Biaxial strain in the (0001) plane needed for a chosen in-plane stress in Te (P3_121)

This search uses PBE+D3(BJ) in GPAW 26.7.0 to find out at which biaxial strain in the (0001) plane the in-plane stress of Te (P3_121) comes to 0.7 GPa, within 0.1 GPa. For this, the options are -2, -1, +1 and +2 %, with nothing outside that list.

We start at +1 %, which gives 0.4 GPa. The value so far is too low. Since more stretching needs more tensile stress, the next run uses +2 %, which gives 0.7 GPa. This result is within tolerance, and the search is done.